### Finding a wanted maximum zone-centre phonon frequency without LO shift among crystals of space group P6_3/mmc

The search covers 9 crystals of space group P6_3/mmc for a maximum zone-centre phonon frequency without LO shift of 472 cm⁻¹, within 10 cm⁻¹. Each candidate is run separately with PBE in CP2K. The mean atomic mass of each candidate is already known:

| candidate | mean atomic mass (u) |
|---|---|
| LaMoGe3 | 90.55 |
| P2Te | 63.18 |
| Hf2SN2 | 83.41 |
| Pt2Si3 | 94.88 |
| GaInO3 | 46.51 |
| ScInO3 | 41.55 |
| C | 12.01 |
| La2Ge | 116.82 |
| ScInSe3 | 79.34 |

Earlier results for crystals of space group P6_3/mmc show that a higher mean atomic mass mostly goes with a lower maximum zone-centre phonon frequency without LO shift, which guides the choice. First candidate: LaMoGe3, with a maximum zone-centre phonon frequency without LO shift of 266 cm⁻¹. The result is too low. Next comes ScInSe3, whose mean atomic mass is lower (79.34 u). It gives 295 cm⁻¹. To go up, the next choice is P2Te, whose mean atomic mass of 63.18 u is lower. It gives 468 cm⁻¹. This is the crystal that was wanted, and the search ends.